## Finding the pressure that gives ZrHf2TiO8 (Pmm2) a chosen density

This search uses LDA in VASP to find the pressure at which ZrHf2TiO8 (Pmm2) reaches a density of 8.43 g/cm³ within 0.01 g/cm³. The calculations can only be run at the following settings: 0, 1.5, 3 and 4.5 GPa.

Our first calculation is at 0 GPa. The result is 8.34 g/cm³. The result so far is too low. Since pressure raises the density, the next setting should lie on the side that corrects this, so we ran 1.5 GPa, which gave 8.40 g/cm³. Since the last step helped but did not reach the target, we take 3 GPa, further along, and get 8.47 g/cm³. The search ends without a setting that meets the target. The target of 8.43 g/cm³ lies between the results for 1.5 GPa and 3 GPa, which are neighbouring settings, but neither result is within the tolerance. The closer of the two is 1.5 GPa, with 8.40 g/cm³. A straight line between the two results reaches the target at about 2.1 GPa.